## Elastic constant C12 among crystals that contain aluminium

The target is an elastic constant C12 of 126 GPa, within 6 GPa, among 11 crystals that contain aluminium. Each candidate is calculated in turn with PET-OMat-S, using UPET 0.3.1.

Below, the volume per atom of each candidate is given as found in earlier calculations.

```
candidate          volume per atom (Å³)
TiAl3Cu (P3m1)                     16.6
AlWN2 (P-3m1)                       9.4
Nd2AlFeO6 (Fm-3m)                  10.9
AlNi2W (Heusler)                   12.9
Al4CuRu (P4/mmm)                   16.6
Al2Ni2Cu3 (R3m)                    12.4
AlNiCu (P3m1)                      12.4
Al4CuPd (P4/mmm)                   17.0
AlGaIn4N6 (P3m1)                   14.4
Al6Ni2Ru (P-3m1)                   15.8
Al2CoCu (R3m)                      13.3
```

Among crystals that contain aluminium, a larger volume per atom has mostly gone with a lower elastic constant C12 in earlier results, and the search uses this to choose.

For AlWN2, the first candidate, the calculation gives 178 GPa. Too high a value calls for a larger volume per atom. The candidate AlNiCu, with 12.4 Å³, is calculated next and gives 99 GPa. Linear estimate: a volume per atom near 11.4 Å³. The closest remaining candidate is Nd2AlFeO6, at 10.9 Å³, with a result of 130 GPa. The search ends here, since this crystal meets the target of 126 GPa.